### Finding a crystal with a set mean nearest-neighbour distance among crystals of space group I-42m

To find which of 12 crystals of space group I-42m reaches a mean nearest-neighbour distance of 2.65 Å within 0.03 Å, we ran r2SCAN calculations in VASP, one candidate at a time. The mean atomic mass was already known for every candidate and is listed below.

```
candidate    mean atomic mass (u)
Au3AsS4                      99.3
ZnCu2PbSe4                   89.4
Al3Co4SiGe4                  52.9
YAlIn2N4                     50.2
CdCu2I4                     106.7
BaTiAl2O6                    33.5
Rb3NbO8                      39.8
Rb3VO8                       36.3
BaZrAl2O6                    37.9
In2CdTe4                    121.8
Rb3TaO8                      47.1
CoCu2GeSe4                   71.8
```

For crystals of space group I-42m, earlier results indicated that the mean nearest-neighbour distance is mostly larger where the mean atomic mass is higher. The choice was guided by this.

For Rb3TaO8, the first candidate, the result was 1.88 Å.

The value was below the target. We moved to a higher mean atomic mass and took In2CdTe4 (121.8 u), which gave 2.83 Å.

A linear estimate gave about 107.6 u for the mean atomic mass. The closest candidate left was CdCu2I4, with 106.7 u, and it came out at 2.65 Å.

This crystal met 2.65 Å, which ended the search after three runs.